Dependence of the transverse strain of YAlGaN3 (Cm) on strain along [001] under uniaxial stress

The search described here concerns the strain along [001] under uniaxial stress at which the transverse strain of YAlGaN3 (Cm) attains -0.437 %, allowing a deviation of 0.040 %. It relies on calculations with PET-MAD-S 1.6+D3(BJ), run in UPET 0.3.1. The set of permitted settings comprises -1.5, -0.75, +0.75 and +1.5 % and nothing beyond these.

A first calculation is carried out at -0.75 % and returns 0.209 %. The result so far is too high. The relation that a crystal that is stretched in one direction usually shrinks across it determines the side on which the search continues, and the calculation at +1.5 % yields -0.424 %. This agrees with the target within the tolerance, so no further calculation is required.